We search for the biaxial strain in the (001) plane at which the strain normal to the plane of CaH2CClO3 (C2/m) equals -1.018 % within 0.100 %, using r2SCAN in VASP. Runs can only be done at -2, -1, +1 and +2 %. Nothing in between is available.

The search begins at -2 %, with a result of 1.781 %.

So far the result is too high. It is known that a crystal that is stretched in a plane usually gets thinner across it. This points to +1 % as the next setting, and it gives -0.703 %.

The value moved toward the target without reaching it. Going further, to +2 %, gives -1.379 %.

Between the neighbouring settings +1 % and +2 % the result passes -1.018 %, yet neither lands within the tolerance. +1 % is nearer, at -0.703 %. By straight-line interpolation, the target would be reached at about +1.5 %.